The search concerns BaS (rock salt): which biaxial strain in the (111) plane gives a density of 4.25 g/cm³, within 0.01 g/cm³? It is carried out with r2SCAN in GPAW 26.7.0. Runs are restricted to the settings -1.5, -0.75, 0, +0.75 and +1.5 %.

The first run is made at 0 %. Result: 4.21 g/cm³. The value so far is too low. Since stretching a crystal usually lowers its density, −0.75 % was run next. It gave 4.25 g/cm³. The target is reached within the tolerance, and the search is stopped.